## Finding the pressure at which Y2AlBN4 (Cm) reaches a given lattice parameter b

Y2AlBN4 (Cm): which pressure gives a lattice parameter b of 3.3275 Å, to within 0.0090 Å? Calculations with PBE in VASP should answer this. The available settings are 0, 2.5, 5, 7.5 and 10 GPa. No runs are possible between or beyond them.

Starting at 0 GPa gives 3.4724 Å.

The result is too high, and pressure usually shortens the lattice parameters. Moved to 2.5 GPa accordingly, which gives 3.4148 Å.

Moving on in the same direction to 5 GPa, since the last step fell short, gives 3.3696 Å.

A straight line through the last two runs reaches the target at about 7.3 GPa. Nearest available setting is 7.5 GPa, which gives 3.3310 Å.

This is close enough to 3.3275 Å, so the search ends here, after four runs.